The mean nearest-neighbour distance across crystals of space group Im-3 that contain antimony: a search for a set value

The aim is to identify, among 9 crystals of space group Im-3 that contain antimony, a crystal whose mean nearest-neighbour distance is 2.698 Å within 0.006 Å. Candidates are calculated sequentially with PBE, using the unnamed code. The table below gives the known mean atomic mass of every candidate.

| candidate | mean atomic mass (u) |
|---|---|
| SrOs4Sb12 | 135.9 |
| NiSb3 | 106.0 |
| CoSb3 | 106.1 |
| RhSb3 | 117.0 |
| YOs4Sb12 | 135.9 |
| LaOs4Sb12 | 138.9 |
| EuOs4Sb12 | 139.6 |
| CaOs4Sb12 | 133.1 |
| FeSb3 | 105.3 |

The selection relies on a trend seen in earlier results for crystals of space group Im-3 that contain antimony: a higher mean atomic mass mostly accompanies a larger mean nearest-neighbour distance. For the first candidate, CoSb3, the mean nearest-neighbour distance comes out as 2.542 Å. Since the value falls short of the target, the search moves to a higher mean atomic mass and takes EuOs4Sb12 (139.6 u). Its result is 2.707 Å. Joining the two latest results by a straight line gives a mean atomic mass of roughly 137.8 u for the target. Among those left, LaOs4Sb12, with 138.9 u, lies nearest. Its result is 2.704 Å. This meets the target within the tolerance, and the crystal sought is thus identified.